To locate the pressure at which BaZr2PbO6 (Amm2) attains a band gap of 3.565 eV within 0.009 eV, we performed PBEsol calculations in Quantum ESPRESSO 7.5 at several settings. Within the present set of calculations, the setting can take only the values 0, 3, 6, 9 and 12 GPa, and values in between are not accessible.

The first run, at 0 GPa, gives 3.429 eV.
With the first run placed at the outermost setting and its result below the target, every remaining candidate lies on one side. The next step is 3 GPa, and it gives 3.477 eV.
Fitting a straight line to the last two results suggests a setting of about 8.5 GPa. The run at 9 GPa, which is closest to this estimate, gives 3.571 eV.
With this value inside the tolerance, the search is complete after three runs.

The complete sequence of runs, from the first to the last, is given in the following table.

\begin{tabular}{lr}
\hline
pressure (GPa) & band gap (eV) \\
\hline
0 & 3.429 \\
3 & 3.477 \\
9 & 3.571 \\
\hline
\end{tabular}